**Search for the strain along [110] under uniaxial stress that gives Cd4SeS3 (P-43m) a target density**

The question is at which strain along [110] under uniaxial stress the density of Cd4SeS3 (P-43m) reaches 5.055 g/cm³, within 0.004 g/cm³. Calculations with Stillinger-Weber in LAMMPS 22 Jul 2025 answer it. Only the settings -1, 0, +1 and +2 % are available for runs.

The search starts at 0 %. The result is 5.081 g/cm³.

The last result was too high. It follows from physics that stretching a crystal usually lowers its density. The search accordingly proceeds to +2 %. The run gives 5.026 g/cm³.

A straight line through the last two runs reaches the target at about +0.9 %. The nearest available setting is +1 %. It gives 5.053 g/cm³.

This lies within the tolerance. The search ends after three runs.